Target: band gap of RbLiTa2O6 (Amm2) equal to 2.593 eV, tolerance 0.008 eV. Variable: biaxial strain in the (001) plane. Method: revPBE. Program: SIESTA 5.4.2. Runs are available only at the following settings: -3, -2, -1 and 0 %.

Starting at 0 %, the result is 2.556 eV.

First run: boundary setting, value too low. Consequently only one direction is open. The next run, with -1 %, returns 2.597 eV.

The result agrees with the target of 2.593 eV within the tolerance. The search is complete after two runs.